Goal: find the biaxial strain in its plane at which the density of states near the Fermi level of NbVS4 (single layer) reaches 0.643 states/eV per atom, within 0.010 states/eV per atom. Calculations with PBEsol in FLEUR MaX-R8.1. Structures were relaxed beforehand with LDA. The grid of settings is fixed at 0, +1, +2 and +4 %, so every run has to use one of these.

The starting run, at 0 %, yields 0.865 states/eV per atom. Starting at an end of the range gave a value that was too high. That leaves settings on one side only. The next run uses +2 % and gives 0.760 states/eV per atom. Straight-line estimate: +4.2 %. Next run at +4 %, the nearest available, returns 0.649 states/eV per atom. The target is met within tolerance after three runs. No further runs.